Target electron affinity among single layers

Among 12 single layers, one with an electron affinity of 2.7 eV, within 0.1 eV, was sought. Each candidate was calculated in turn with PBE+D3(BJ) in SIESTA 5.4.2.

For each candidate the band gap was known from earlier calculations, as listed in the following table.

| candidate | band gap (eV) |
|---|---|
| ZnSnBr6 | 1.805 |
| BiSbS3 | 0.828 |
| Ca2ZnCl6 | 4.639 |
| BiSb3Te6 | 0.885 |
| Mg2ZnCl6 | 5.151 |
| HgSnBr6 | 1.725 |
| Sb4Te4SeS | 0.765 |
| SnS2 | 1.493 |
| SnSe2 | 0.792 |
| Sb2Te3 | 0.823 |
| In2Te5 | 1.113 |
| Hg6Si2O7 | 2.143 |

For single layers, a larger band gap had mostly gone with a smaller electron affinity in earlier results, and this was used to decide which candidate to try. The first candidate was ZnSnBr6, with an electron affinity of 5.0 eV. This was too high, so a crystal with a larger band gap came next: Mg2ZnCl6, whose band gap was 5.151 eV. It gave 2.7 eV. This was the crystal that was sought, and the search stopped after two runs.